## Finding the share of Te replaced by Se that gives MgGa2Te4 (I-4) the refractive index we want

We run the unnamed code with r2SCAN on MgGa2Te4 (I-4) and change the share of Te replaced by Se until the refractive index lands on 2.51, within 0.02. We can only run calculations at 0, 50, 75 and 100 %, so those are the settings we have to work with.

We start at 100 % and get 2.41. Starting at an end of the range, we get a value that is too low. That leaves one direction to search in. 75 % comes next and gives 2.51. So 75 % is our answer, with 2.51. It takes two runs to get there.